### A target band gap among crystals that contain tin

Among 15 crystals that contain tin, we look for one whose band gap is 3.146 eV, allowing 0.100 eV. Each candidate's band gap is calculated in turn using HSE03 in the unnamed code. The crystal structures had been relaxed beforehand with a different method, r2SCAN.

What we know beforehand is the mean atomic mass of every candidate, listed here:

| candidate | mean atomic mass (u) |
|---|---|
| LiSn2BiO6 (R3) | 54.93 |
| SnC (P6_3mc) | 65.36 |
| SnC (zinc blende) | 65.36 |
| Ba3Ti2SnO9 (Cmmm) | 51.36 |
| Si2Ge4SnPb (I-4) | 84.07 |
| Si3GeSn2Sb8 (Pm) | 97.74 |
| Si3GeSn2N8 (Pm) | 36.17 |
| Si5GeSn2 (Cmm2) | 56.31 |
| SnC (wurtzite) | 65.36 |
| LiTiSnBiO6 (R3) | 47.85 |
| Cd2Sn2AsP3 (Fmm2) | 78.76 |
| Al2Cd3SnO8 (Cm) | 45.56 |
| Si3Ge4Sn (P-4m2) | 61.69 |
| HfSnO3 (cubic perovskite) | 69.04 |
| Si3Ge4Sn (I2_12_12_1) | 61.69 |

Earlier results for crystals that contain tin show that those with a higher mean atomic mass mostly have a smaller band gap, and we use this to guide the choice of the next candidate.

The search starts with Si3Ge4Sn (P-4m2), for which the result is 0.621 eV.

The result is too low, so we pick Si3GeSn2N8, which has a lower mean atomic mass of 36.17 u. Its calculation gives 3.176 eV.

We have therefore found the crystal in question and can stop here.